**Finding the pressure at which Ti6NbN7 (R-3m) reaches a target lattice parameter a**

The goal is a lattice parameter a of 2.9862 Å for Ti6NbN7 (R-3m), within 0.0020 Å, by adjusting the pressure. The runs below were done with PBE in the unnamed plane-wave code. Runs can be set up at 0, 3, 6 and 9 GPa, but not at any setting other than these.

Starting at 3 GPa, the calculation gives 3.0046 Å.
Here it helps to recall that pressure usually shortens the lattice parameters. The value is currently too high, so the next run uses 6 GPa and gives 2.9945 Å.
From a straight line through the two most recent results, the target should be at about 8.5 GPa. The run at 9 GPa, as close as possible to that, gives 2.9848 Å.
That counts as a match for the target, and the search is finished after three runs.